## Finding the biaxial strain in the (100) plane that gives SnO2 (rutile) its target density

At which biaxial strain in the (100) plane does the density of SnO2 (rutile) hit 6.98 g/cm³, within 0.01 g/cm³? We find out by running HSE06 calculations in the unnamed code. Keep in mind that the calculations can only be done at -0.75, 0, +0.75 and +1.5 %.

Our first run is at 0 %. It comes out at 6.94 g/cm³.

So far the result is too low. We know that stretching a crystal usually lowers its density, so that points to -0.75 % as the next setting. It gives 6.98 g/cm³.

That result is within the tolerance, which wraps up the search after two runs.